## Candidates among crystals with the half-Heusler structure that contain antimony for a required maximum zone-centre phonon frequency without LO shift

To find which of 13 crystals with the half-Heusler structure that contain antimony has a maximum zone-centre phonon frequency without LO shift of 154.87 cm⁻¹ within 3.00 cm⁻¹, calculations with PET-OMat-S in UPET were carried out candidate by candidate.

The following table gives the mean nearest-neighbour distance of the candidates, taken from earlier calculations.

| candidate | mean nearest-neighbour distance (Å) |
|---|---|
| ZnNiSb | 2.57 |
| MgInSb | 3.07 |
| YPtSb | 2.86 |
| HoPtSb | 2.86 |
| ScNiSb | 2.64 |
| CdCuSb | 2.76 |
| LaPtSb | 2.97 |
| FeNiSb | 2.54 |
| MgAgSb | 2.84 |
| LaNiSb | 2.87 |
| ScZnSb | 2.81 |
| MgCuSb | 2.70 |
| TiNiSb | 2.57 |

Among crystals with the half-Heusler structure that contain antimony, a larger mean nearest-neighbour distance has been found in earlier results to go mostly with a lower maximum zone-centre phonon frequency without LO shift, and the choice of candidates was guided accordingly.

1. First, ScNiSb was calculated, yielding a maximum zone-centre phonon frequency without LO shift of 239.84 cm⁻¹.
2. Too high a result led to the choice of a crystal with a larger mean nearest-neighbour distance, namely MgInSb (3.07 Å), which yielded 130.99 cm⁻¹.
3. According to a linear estimate, a mean nearest-neighbour distance of about 2.98 Å is required. The nearest candidate left is LaPtSb, at 2.97 Å, which gave 146.53 cm⁻¹.
4. By a linear estimate from the two latest results, the target corresponds to a mean nearest-neighbour distance of about 2.92 Å. The closest remaining candidate, LaNiSb at 2.87 Å, yielded 154.43 cm⁻¹.

The result matches the target of 154.87 cm⁻¹, and the search among the crystals was ended.